Goal: a density of states near the Fermi level of 0.968 states/eV per atom, within 0.030 states/eV per atom, among 14 crystals that contain lanthanum. Method: PBEsol in Quantum ESPRESSO, applied to one candidate after another. The following table lists the volume per atom of the candidates. All values come from earlier calculations.

| candidate | structure | volume per atom (Å³) |
|---|---|---|
| La2HC | R-3m | 18.952 |
| La3Zn | Cu3Au type | 28.644 |
| LaMg2 | P6_3/mmc | 26.561 |
| LaRh2Si2 | I4/mmm | 17.140 |
| KLaTaFeO6 | F-43m | 12.342 |
| KLaCd2O4 | P4/mmm | 15.967 |
| La2ZnNiSb4 | P-4m2 | 24.044 |
| LaTl2 | P6_3/mmc | 28.533 |
| LaAu | CsCl type | 25.640 |
| KLaRu2O6 | P4/mmm | 11.915 |
| La2ZnPd | P4/mmm | 24.363 |
| LaNi2As2 | P4/nmm | 16.644 |
| LaYTi2O6 | Fm-3m | 11.634 |
| La2AlRuO6 | Fm-3m | 11.384 |

Earlier results on crystals that contain lanthanum help here. Where the volume per atom is larger, the density of states near the Fermi level is mostly higher. The next candidate is chosen on this basis.

First candidate: LaAu, with a density of states near the Fermi level of 0.912 states/eV per atom.

Below the target, so we move to a larger volume per atom. LaMg2 (26.561 Å³) yields 0.984 states/eV per atom.

This is the crystal we were looking for. Its result matches the target, 0.968 states/eV per atom.